Task: find the share of Hf replaced by Ti that gave Hf3Te2 (I4/mmm) a distance to the site's neighbours of 3.093 Å, to within 0.002 Å. The calculations were done with r2SCAN+D3(BJ) in the unnamed plane-wave code. Runs could be carried out only at 0, 3.7, 6.67 and 16.67 %, so the search was restricted to these settings.

The search started with a run at 16.67 %, which gave 3.049 Å. With the first run at the end of the available range and its result too low, every remaining candidate lay on one side. We took 6.67 % next and obtained 3.055 Å. The result had moved towards the target without reaching it, so 3.7 % was tried next, with 3.056 Å as the result. That step moved in the right direction but fell short, so we went on to 0 % and obtained 3.092 Å. The value was within the tolerance of the target, which ended the search.